I ran TASK in VASP to find the share of Sn replaced by Zr at which SnO2 (rutile) reaches a band gap of 3.4 eV. The tolerance was 0.1 eV. I took structures that had already been relaxed with HSE06. The settings available to me are 0, 25, 50, 75 and 100 %, and nothing in between.

Starting at 100 %, I got 4.9 eV. Since the first run already used a setting at the end of the range, there was nowhere to go but back. Its value had been too high. I moved to 75 %. That run gives 4.1 eV. Drawing a straight line through the last two points puts the target near 53 %. The nearest setting I can use is 50 %. It gives 4.0 eV. The change went the right way but fell short. Going on to 0 % gives 2.7 eV. The linear estimate from the last two runs is about 27 %. I used 25 %, the closest setting, and got 3.5 eV. That is close enough to the target of 3.4 eV, and I stopped there.

Below are all the runs I just described, in the order they were made.

```
share replaced (%)	band gap (eV)
100	4.9
75	4.1
50	4.0
0	2.7
25	3.5
```